Using PBEsol in VASP 6.6.1, we determine at which pressure the volume per atom of Ga3InBiAs3 (Amm2) comes to 26.163 Å³, within 0.080 Å³. The data set covers the settings 0, 1, 2, 3 and 4 GPa and no others.

At 4 GPa, the starting point, the result is 24.605 Å³.

Because pressure lowers the volume per atom, a result that is too low tells us which side to search on. The next run uses 2 GPa and gives 25.313 Å³.

From the last two runs, a linear estimate places the target at roughly -0.4 GPa. The next run is at 0 GPa, the closest available setting, and yields 26.149 Å³.

The value is within the tolerance, which completes the search after three runs.